The aim was to find the thickness of a hydrogen-capped film with (0001) faces that brings the ionisation energy of C (P6_3/mmc) to 3.22 eV, within 0.02 eV. I calculated it with r2SCAN+D3(BJ) in GPAW. The structures used here were relaxed beforehand with PBEsol. My runs can be set up at 6.2, 8.3, 10.4 and 12.5 Å and nowhere else.

A first calculation at 8.3 Å gives 3.41 eV.

Since the result is too high and one run cannot show the direction, I ran a second calculation at 12.5 Å. The result is 3.22 eV. With this result the search is finished, after two runs in total.